Zn4Te3S (P-43m): adjusting biaxial strain in the (001) plane to obtain a required volume per atom

The aim is to find the biaxial strain in the (001) plane at which Zn4Te3S (P-43m) attains a volume per atom of 25.585 Å³ (tolerance 0.030 Å³). Calculations with Stillinger-Weber in LAMMPS are used to answer this. The runs were restricted to -2.4, -1.6, -0.8 and 0 %, and no other settings can be evaluated.

The first run, at 0 %, gives 26.084 Å³. At this stage the result is too high. It is known that stretching a crystal usually gives it more volume. The search therefore moves to -1.6 %, where the value is 25.743 Å³.

A linear estimate from the last two results places the target near -2.34 %. At -2.4 %, the closest setting available, the value is 25.577 Å³. With this result inside the tolerance, the search stops.